# Which of the crystals that contain barium has the maximum zone-centre phonon frequency without LO shift we are after

Which of the 10 crystals that contain barium has a maximum zone-centre phonon frequency without LO shift of 197 cm⁻¹, give or take 20 cm⁻¹? I checked one candidate at a time with MACE-MPA-0 calculations in MACE. Here are the known values of the mean atomic mass for all the candidates.

| candidate | structure | mean atomic mass (u) |
|---|---|---|
| Ba2ZrNbO6 | Fm-3m | 55.5 |
| BaFeSn2O6 | P4/mmm | 52.7 |
| BaCu2O2 | I4/mmm | 59.3 |
| BaZrAl2O6 | P2_1/c | 37.9 |
| BaSrZrGeO6 | F-43m | 48.5 |
| BaSc2ZrO6 | P2_1/c | 41.4 |
| Ba2ZrTiSe6 | Fm-3m | 88.8 |
| Ba2CaHf3O9 | Cmmm | 66.3 |
| BaCa2Sb2 | Cmc2_1 | 92.2 |
| Ba4NbInO8 | C2/m | 63.2 |

The guide here was a trend from earlier results for crystals that contain barium, in which a higher mean atomic mass mostly comes with a lower maximum zone-centre phonon frequency without LO shift.

First up was Ba2ZrTiSe6, with a result of 246 cm⁻¹. Since the result was too high, I moved to a crystal with a higher mean atomic mass, BaCa2Sb2 (92.2 u), and got 207 cm⁻¹. Since this is within the tolerance, this crystal is the answer, found after two runs.